Electron affinity among films with (010) faces

Here the target is an electron affinity of 3.3 eV, within 0.1 eV. There are 14 films with (010) faces to choose from. We work through them one at a time with PBE in GPAW. The table shows the band gap for every candidate, taken from earlier calculations.

| candidate | crystal structure | film | band gap (eV) |
|---|---|---|---|
| Au2O3(010) | Fdd2 | 13.0 Å | 0.2 |
| GaCuTeSe(010) | Cc | 12.5 Å | 0.8 |
| P2Te3(010) | Pnma | 3.8 Å | 1.2 |
| ZrGeO4(010) | P2_1/m | 3.7 Å | 3.8 |
| Pb6SeS5(010) | C2/m | 12.8 Å | 1.1 |
| BaCa2F6(010) | Immm | 11.7 Å | 5.2 |
| Ga2InSb3(010) | Imm2 | 20.2 Å | 0.3 |
| SbAsTe2S(010) | C2/m | 4.0 Å | 1.4 |
| LaYO3(010) | P2_1/m | 7.6 Å | 2.9 |
| MgGeN2(010) | Pna2_1 | 16.6 Å | 2.2 |
| ZnSnAsP(010) | Cc | 8.2 Å | 0.6 |
| BaCl2(010) | Pnma | 7.1 Å | 5.2 |
| Zn4TeSeS2(010) | Cm | 8.1 Å | 2.0 |
| TeO2(010) | P2_12_12_1 | 10.2 Å | 2.9 |

Among films with (010) faces, a larger band gap mostly goes with a smaller electron affinity. We use this to choose the next candidate. Start with SbAsTe2S(010). The calculated electron affinity is 3.5 eV. The result is above the target. We move to Zn4TeSeS2(010), with a larger band gap of 2.0 eV. Its result is 3.7 eV. The result for Zn4TeSeS2(010) moved away from the target, against the rule of thumb. So the band gap is not all that counts. We carry on. A larger band gap should bring the value down. So we try LaYO3(010), at 2.9 eV. The result is 1.4 eV. The last two results, joined by a straight line, point to a band gap of roughly 2.2 eV. Next: MgGeN2(010) (2.2 eV), result 3.3 eV. So this crystal is the one sought. We stop here.